To find which of 12 crystals of three elements has a formation energy within 0.0700 eV/atom of −0.3680 eV/atom, I calculated the candidates in turn with PW91, using SIESTA 5.4.2.

From earlier calculations, the volume per atom of each candidate is already known:

```
candidate  structure  volume per atom (Å³)
AlIn4P5          I-4                  25.6
Li2ZrTi         Imma                  20.0
ScH2F         P4/mmm                  15.3
Ga3In2N5         R3m                  13.7
GaBP2            R3m                  16.4
In4Ni3Pt          R3                  16.7
SiSn2Pb5         R3m                  39.4
Si2Ge5Sn        P3m1                  25.0
Sc2InN3        P-3m1                  12.1
TaNbN2          Imm2                  11.0
HfSnO4        P2_1/c                  12.9
TaInS2         P-6m2                  21.7
```

From what we already know about crystals of three elements, a higher formation energy usually comes with a larger volume per atom. That guided the next pick.

The first candidate was ScH2F. Its formation energy is −1.5693 eV/atom. That was too low. I tried AlIn4P5 next, with a volume per atom of 25.6 Å³, which is larger, and found −0.3313 eV/atom. So this is the crystal I was looking for, and I stopped after two runs.